### A search for a given band gap among crystals of three elements

We search 11 crystals of three elements for a band gap of 6.952 eV, within 0.100 eV, using PBE calculations in SIESTA 5.4.2, one candidate after another. Structures were not relaxed with the method used here but earlier, with PBEsol. Known in advance is the mean atomic mass of each candidate, as listed here:

```
candidate	structure	mean atomic mass (u)
Ba3In2O6	I4/mmm	67
NaMgF3	Pnma	21
Pt4SiGe	P-6m2	147
GaAlN2	Pm	31
Si5Ge6Pb	C2	65
RbLiS	P4/nmm	41
Ga3InO6	Cm	42
ZrVSi4	F222	42
LiGaS2	P2_1	35
Fe7Ni3Rh4	Pm	70
CaIrO3	Cmcm	56
```

For crystals of three elements, the mean atomic mass and the band gap mostly move in opposite directions in earlier results, with a higher mean atomic mass going with a smaller band gap. The choice below follows this.

1. First, ZrVSi4 is calculated, giving 0.000 eV.
2. Since the result is too low, we pick a crystal with a lower mean atomic mass, namely NaMgF3 (21 u), and get 6.920 eV.

That is within the tolerance, so this crystal is the answer, found after two runs.